For Hf4C3N (Pm-3m), the biaxial strain in the (001) plane is to be found at which the volume per atom equals 12.63 Å³ within 0.02 Å³. Runs are made with PBE in VASP 6.6.1. The available settings are restricted to 0, +0.8, +1.6 and +2.4 %.

At 0 %, a value of 12.32 Å³ is obtained.

So far the value is too low. It is known that stretching a crystal usually gives it more volume, and the search is therefore moved to +1.6 %, where 12.64 Å³ results.

The result agrees with the target, 12.63 Å³, to within the tolerance. The search is therefore stopped.

From interpolation between the runs, about +1.550 % is estimated for exactly 12.63 Å³.